At which share of Se replaced by Bi does the film height of TiSnSe4 (sheet) reach 3.75 Å, within 0.02 Å? Calculations with PBEsol in GPAW answer this question. At present, runs can be set up at 0, 4.17, 6.25 and 12.5 % only.

The search begins at 0 %, which gives 3.15 Å. Because the opening run already used the outermost setting and came out too low, the search could move in one direction only. The next run used 6.25 %, with the result 3.70 Å. Still short of the target after a step in the right direction, the search moves on to 12.5 %, which gives 3.75 Å. This lies within the tolerance, and the search ends here.